## Search over pressure for the mean nearest-neighbour distance of CoNi4Cu2Pt (P3m1)

Calculations with CHGNet 0.3.0 in the chgnet package were used to find the pressure at which the mean nearest-neighbour distance of CoNi4Cu2Pt (P3m1) came to 2.476 Å, to within 0.002 Å. Runs were available for 0, 2.5, 5 and 7.5 GPa, and only for these.

Starting at 0 GPa, the calculation returned 2.489 Å.
2.5 GPa was run next and gave 2.477 Å. It lay on the side indicated by physics, since pressure usually brings the atoms closer together and the value so far had been too high.
This lay close enough to 2.476 Å, and the search was ended after two runs.